Which strain along [100] under uniaxial stress puts the maximum zone-centre phonon frequency without LO shift of Al2Ru (Fddd) where we want it

At what strain along [100] under uniaxial stress does Al2Ru (Fddd) reach a maximum zone-centre phonon frequency without LO shift of 474 cm⁻¹, to within 1 cm⁻¹? Calculations with PBEsol in GPAW 26.7.0 can settle this. The choice is limited to -2, -1, 0, +1 and +2 %, so any answer has to be one of those.

The first run, at 0 %, gives 470 cm⁻¹. Too low, but a single run doesn't show the trend. A second run at +2 % gives 461 cm⁻¹. Drawing a straight line through the last two points puts the target near -0.9 %. The closest setting I can use is -1 %, and it gives 474 cm⁻¹. The result is within the tolerance around the target, which ends the search after three runs.